## Search for the biaxial strain in the (001) plane that gives Hf5NbC6 (C2/m) the wanted volume per atom

Calculations with MACE-MPA-0 (MACE) were used to establish which biaxial strain in the (001) plane brings the volume per atom of Hf5NbC6 (C2/m) to 12.18 Å³, with a tolerance of 0.03 Å³. At -2, -1, 0, +1 and +2 %, and at no other setting, runs could be performed.

The first run, at 0 %, gives 12.35 Å³.

Because stretching a crystal usually gives it more volume, a result that is too high points to −1 % as the next setting. That run gives 12.18 Å³. With this value inside the tolerance, the search is complete.